We seek, among 15 crystals of space group I-4, a crystal with a maximum zone-centre phonon frequency without LO shift of 652.4 cm⁻¹. A deviation of 30.0 cm⁻¹ is accepted. Each candidate is calculated separately with SevenNet-l3i5, using SevenNet 0.13.0. The table below gives the mean nearest-neighbour distance of each candidate, taken from earlier calculations.

| candidate | mean nearest-neighbour distance (Å) |
|---|---|
| GaTlCu2S4 | 2.3538 |
| LiZrHfBiO6 | 2.1659 |
| YNbSi2O8 | 1.7519 |
| GeCO4 | 1.4660 |
| ScAlCdTe4 | 2.7143 |
| W2SiGeO8 | 1.8142 |
| AlTlCdTe4 | 2.7362 |
| Ga2CdGeN4 | 1.9664 |
| AlIn2SbN4 | 2.0350 |
| BaSrHfSnO6 | 2.2182 |
| ZnIn2S4 | 2.4113 |
| ZrHfGe2O8 | 1.8531 |
| ScPO4 | 1.6125 |
| LaScAlInO6 | 2.0172 |
| Sc2CdTe4 | 2.8185 |

Among crystals of space group I-4, a larger mean nearest-neighbour distance mostly goes with a lower maximum zone-centre phonon frequency without LO shift. We use this to guide the search.

The first candidate is GaTlCu2S4. Its maximum zone-centre phonon frequency without LO shift comes out as 305.3 cm⁻¹.

The value is too low. A smaller mean nearest-neighbour distance is called for, so W2SiGeO8 comes next (1.8142 Å). The result is 772.7 cm⁻¹.

A straight line through the last two results puts the target at a mean nearest-neighbour distance of about 1.9531 Å. Of the remaining candidates, Ga2CdGeN4 comes nearest, at 1.9664 Å. It gives 656.5 cm⁻¹.

This crystal meets the requirement, and the search ends.